Adjusting the pressure to set the volume per atom of Cu5Br4F (I4/mmm)

At which pressure does the volume per atom of Cu5Br4F (I4/mmm) reach 17.11 Å³, within 0.09 Å³? We answer this with PBEsol calculations in Quantum ESPRESSO 7.5. The choice is restricted to the settings 0, 3, 6 and 9 GPa, since runs are possible at these values only.

The search begins at 9 GPa, with a result of 16.08 Å³. It is well established that pressure lowers the volume per atom. With the current value too low, the sensible next choice is 3 GPa, and it yields 17.17 Å³. With the result inside the tolerance around the target of 17.11 Å³, the search is complete. Between the runs, an interpolation suggests that 17.11 Å³ is reached exactly at about 3.33 GPa.